# Search among crystals that contain cobalt for a given density of states near the Fermi level

Search among 13 crystals that contain cobalt for a density of states near the Fermi level of 0.30 states/eV per atom, tolerance 0.03 states/eV per atom. Each candidate run separately with PBE in GPAW. Earlier calculations give the mean nearest-neighbour distance of each candidate. They are listed below.

| candidate | structure | mean nearest-neighbour distance (Å) |
|---|---|---|
| CoNiPt2 | Cmmm | 2.654 |
| CoPdPt2Si4 | Pm | 2.376 |
| CoSi2 | P6/mmm | 2.440 |
| CoNiSi2 | Pmc2_1 | 2.283 |
| Ga2Co3Sn2 | Cm | 2.469 |
| MnFeCo2 | P4/mmm | 2.470 |
| TiAl2Co | P3m1 | 2.570 |
| Al3Co | P4/mmm | 2.550 |
| ScCo2 | cubic Laves | 2.579 |
| FeCo | R-3m | 2.518 |
| ZrCo3B2 | P6/mmm | 2.191 |
| FeCo2NiB4 | Pm | 1.960 |
| CoCu | WC type | 2.503 |

We pick using a trend seen before in crystals that contain cobalt. Those with a larger mean nearest-neighbour distance mostly have a higher density of states near the Fermi level. The trend is not assumed beyond crystals that contain cobalt. Started with CoSi2. Got 1.01 states/eV per atom. Over target, so smaller mean nearest-neighbour distance next. Candidate FeCo2NiB4, mean nearest-neighbour distance 1.960 Å. Result: 0.32 states/eV per atom. This is the crystal we were looking for. The search ends.